Which strain along [010] under uniaxial stress brings the mean nearest-neighbour distance of ZrHfCo4Si4 (Cmmm) to 2.3745 Å? We accept results within 0.0008 Å. Each run is done with VASP at the PBE level. Runs can be done at -3, -1.5, 0, +1.5 and +3 % and nowhere else. Any answer has to come from one of these settings.

Starting point: 0 %. This gives 2.3699 Å.
So far the result is too low. From physics, stretching a crystal usually moves its atoms apart. The next setting is chosen on the side this points to. +1.5 % gives 2.3741 Å.
That is within the tolerance of the target. The search ends here.